Calculations with BLYP+D3, performed in SIESTA 5.4.2, are used to determine the biaxial strain in the (10-10) plane at which Mg2Zn2SeS3 (P3m1) attains a mean nearest-neighbour distance of 2.4333 Å, to within 0.0010 Å. The set of settings at which calculations were possible is limited to 0, +0.8, +1.6 and +2.4 %.

A first run is made at 0 %, giving 2.4094 Å.

Given that the present result is too low, and given that stretching a crystal usually moves its atoms apart, the appropriate next setting is +0.8 %. It gives 2.4177 Å.

The last two results, joined by a straight line, indicate a setting of about +2.30 %. The next run uses the closest available value, +2.4 %, and gives 2.4336 Å.

This value meets the target of 2.4333 Å within the tolerance, so no further runs are required.